The aim is to find, among 14 crystals that contain oxygen, a crystal with a minimum direct gap of 1.57 eV within 0.08 eV. Candidates are calculated one after another with vdW-DF in SIESTA. All geometries had been relaxed with PBE+D3(BJ) prior to the calculations reported here.

For every candidate, the mean atomic mass is known in advance and given below.

| candidate | structure | mean atomic mass (u) |
|---|---|---|
| CaMg2HgO4 | R3m | 44.16 |
| ZnSn5O6 | Cm | 62.91 |
| CrMoO6 | Pm | 30.49 |
| MgZrO3 | P4mm | 32.71 |
| LaAlO3 | R3m | 42.78 |
| ZnSn5O6 | Pmm2 | 62.91 |
| MgGeO3 | P4mm | 28.99 |
| AlInO3 | R3m | 37.96 |
| MgSn3O4 | Amm2 | 55.55 |
| MgSn5O6 | Cm | 59.49 |
| CdSiO3 | C2/m | 37.70 |
| HgSiO3 | C2/m | 55.33 |
| ScAlO3 | P3m1 | 23.99 |
| LaBiS2O | P4/nmm | 85.60 |

Earlier results indicate that, for crystals that contain oxygen, the minimum direct gap is mostly smaller where the mean atomic mass is higher. The choice of candidates follows this pattern. Calculating MgSn3O4 first gives a minimum direct gap of 2.11 eV. The result lies above the target. The next candidate therefore has a higher mean atomic mass: ZnSn5O6 (Pmm2), at 62.91 u, which gives 1.60 eV. That matches the target of 1.57 eV, so this is the crystal that was sought.